Picking out a crystal with the right mean nearest-neighbour distance from crystals of space group R3m that contain nitrogen

Which of these 10 crystals of space group R3m that contain nitrogen has a mean nearest-neighbour distance of 2.255 Å, to within 0.020 Å? To find out, we calculate the mean nearest-neighbour distance for one candidate at a time, using PET-OMAD-S in UPET 0.3.1. Before we start, it helps to look at the known mean atomic mass of each candidate, listed below.

```
candidate,mean atomic mass (u)
B5P3N2,17.50
AlGaPN,35.42
Mg4SiSn3N8,37.09
InBN2,38.41
HfSiGe4N8,43.51
BSbN2,40.15
CuCSN,30.41
Ga2In5N7,57.97
In8As4P3N,82.82
Sc3GaInN5,38.94
```

Earlier calculations on crystals of space group R3m that contain nitrogen show a trend that guides our choice: crystals of this kind with a higher mean atomic mass mostly have a larger mean nearest-neighbour distance.

To begin, we calculate InBN2 and obtain a mean nearest-neighbour distance of 1.703 Å.

Too low, so next comes In8As4P3N with a higher mean atomic mass of 82.82 u, giving 2.454 Å.

Since the value exceeds the target, the next candidate should have a lower mean atomic mass. The calculation for Ga2In5N7, whose mean atomic mass is 57.97 u, gives 2.071 Å.

The search has now run its course without finding the crystal it was looking for. Based on the results and the rule we followed, the mean atomic mass of that crystal should lie between 57.97 u and 82.82 u. The remaining candidates all lie outside this range. For reference, the closest result was that of Ga2In5N7, at 2.071 Å.